**Searching among films with (100) faces for a chosen electron affinity**

The task is to find, among 13 films with (100) faces, one whose electron affinity equals 2.914 eV to within 0.080 eV. Candidates are calculated one after another with RPBE, using SIESTA. The geometries were not optimised in these calculations but taken from an earlier relaxation with PBE.

Earlier calculations provide the band gap of each candidate, as listed below.

| candidate | crystal structure | film | band gap (eV) |
|---|---|---|---|
| LiGeBO4(100) | I-4 | 4.6 Å | 3.854 |
| YTaO4(100) | P2_1 | 15.5 Å | 2.995 |
| AlGaS3(100) | C2/m | 7.6 Å | 1.355 |
| In5AsP4(100) | Imm2 | 8.5 Å | 1.369 |
| Ga2InAs3(100) | I-4m2 | 8.3 Å | 1.103 |
| ZrO2(100) | Pca2_1 | 13.3 Å | 3.640 |
| AlGa4P5(100) | I-4m2 | 5.8 Å | 0.548 |
| Ge5C(100) | Imm2 | 3.8 Å | 0.748 |
| KMgAs(100) | P4/nmm | 11.4 Å | 0.960 |
| SnSiO4(100) | Pmn2_1 | 9.0 Å | 0.215 |
| Ga3As2N(100) | I-4m2 | 3.8 Å | 0.348 |
| Ga2O3(100) | C2/m | 12.1 Å | 2.049 |
| Al5As4P(100) | Imm2 | 4.0 Å | 2.111 |

Previous results for films with (100) faces reveal that the band gap and the electron affinity tend to move in opposite directions, those with a larger band gap mostly having a smaller electron affinity. This helps to narrow the search.

For Ge5C(100), the first crystal examined, the result is 3.843 eV. Since the value is too high, the next candidate should have a larger band gap. Ga2O3(100), with 2.049 eV, gives 4.813 eV. With Ga2O3(100), the value moved in the wrong direction, a reminder that the band gap is only a rough guide. The search proceeds. With the value above the target, LiGeBO4(100) is chosen for its larger band gap of 3.854 eV. Its result is 2.900 eV. That matches the target of 2.914 eV, so this crystal is the one being looked for.